## Dependence of the change in volume per atom of Ni6Si2Ge (P-6) on pressure

The aim was to find the pressure at which the change in volume per atom of Ni6Si2Ge (P-6) reached −8.6 %, within 0.3 %. This was determined by calculations with r2SCAN in the unnamed plane-wave code. No settings other than 5, 10, 15 and 20 GPa could be used for the runs.

Starting at 15 GPa, the calculation gave a value of −6.8 %. The result exceeded the target. With only one run, the direction of change was not yet known, so a further run was made at 5 GPa, which gave −2.5 %. A linear estimate from the last two runs placed the target near 19.2 GPa. The run was made at the closest available setting, 20 GPa, and gave −8.5 %. As this was within the tolerance, the search stopped at that point.